### Which of the crystals of three elements reaches a given band gap

Among 11 crystals of three elements, the search looks for one with a band gap of 4.52 eV (within 0.20 eV). Each candidate is calculated separately with HSE06 in VASP. The crystal structures had been relaxed with r2SCAN before these calculations were made.

Below, the candidates are listed with their mean atomic mass, which did not need to be calculated for the search.

| candidate | structure | mean atomic mass (u) |
|---|---|---|
| In2SeS2 | Imm2 | 75 |
| Hf3SiO8 | Cmmm | 58 |
| ScBiO3 | R-3c | 60 |
| SrPbO2 | P4/mmm | 82 |
| ZrPdTe4 | P-3m1 | 118 |
| Nb6AlSb | Pm-3 | 88 |
| SrBi2Se6 | P-31m | 109 |
| BAsO4 | I-4 | 25 |
| GaIn3Sb4 | P-43m | 113 |
| Ga2In3As5 | R3m | 86 |
| GaBN2 | P-4m2 | 27 |

Among crystals of three elements, earlier results suggest that the band gap mostly falls as the mean atomic mass rises. The search uses this to choose the next candidate.

The first candidate is Nb6AlSb, and its band gap comes out as 0.00 eV. That is below the target. The next candidate therefore has a lower mean atomic mass: GaBN2, at 27 u, which gives 4.40 eV. This crystal meets the target of 4.52 eV, which ends the search.